Finding the pressure at which Ba2TiSnO6 (P4/mmm) reaches a given minimum direct gap

In this exercise we look for the pressure at which Ba2TiSnO6 (P4/mmm) has a minimum direct gap of 2.14 eV, within 0.01 eV. The calculations are done with PBE in VASP 6.6.1. Only the settings 0, 3, 6, 9 and 12 GPa are open to calculation, so the search proceeds over this list alone.

Our first run is made at 6 GPa, and it gives 2.12 eV. That lies too low, but with only one result we cannot yet tell which way to move. A second run at 12 GPa gives 2.16 eV. A straight line through the last two runs reaches the target at about 9.0 GPa. The nearest available setting is 9 GPa, and it gives 2.14 eV. The result is within the tolerance of the target, so we stop here, having made three runs.